# TiO2 (Pnma): setting the effective electron mass by varying the strain along [010] under uniaxial stress

At which strain along [010] under uniaxial stress does the effective electron mass of TiO2 (Pnma) come to 2.59 mₑ, within 0.01 mₑ? This was determined from r2SCAN calculations in the unnamed plane-wave code. Calculations can be carried out at -1.5, 0, +1.5 and +3 % only.

At 0 %, a value of 2.63 mₑ is obtained. Too high a value is obtained. To find the direction, a further run was made at +1.5 %, with a result of 2.69 mₑ.

A straight line through the last two runs reaches the target at about -1.0 %. The nearest available setting is -1.5 %, which gives 2.59 mₑ. With this, the tolerance is satisfied and the search was stopped.

Each of the runs discussed above is collected in the table that follows, ordered as they were run.

```
strain (%)  electron mass (mₑ)
0                         2.63
1.5                       2.69
-1.5                      2.59
```